## Identifying a candidate with the required minimum direct gap among crystals of space group R-3m that contain sulfur

This section searches 9 crystals of space group R-3m that contain sulfur for one with a minimum direct gap of 1.543 eV within 0.200 eV. Each candidate's minimum direct gap is calculated in turn with HSEsol, using VASP 6.6.1. The crystal structures were relaxed beforehand with PBE, a different method from the one used for the values here. The candidates, with their previously known mean atomic masses, are these:

```
candidate    mean atomic mass (u)
TiSn3S8                     55.04
Sn2Pb3Se3S2                116.01
NaYbS2                      65.04
KBiS2                       78.05
ZnPbS2                      84.17
HgPbS2                     117.98
PbSnS2                      97.51
KYS2                        48.03
CaMgS2                      32.13
```

In earlier work on crystals of space group R-3m that contain sulfur, those with a higher mean atomic mass were mostly found to have a smaller minimum direct gap. Candidates are picked with this in mind.

1. CaMgS2 is taken first, and its minimum direct gap is 4.485 eV.
2. With the value above the target, a candidate with a higher mean atomic mass is needed, and ZnPbS2 (84.17 u) gives 1.433 eV.

That matches the target of 1.543 eV to within tolerance, so this crystal is the one sought, found after two runs.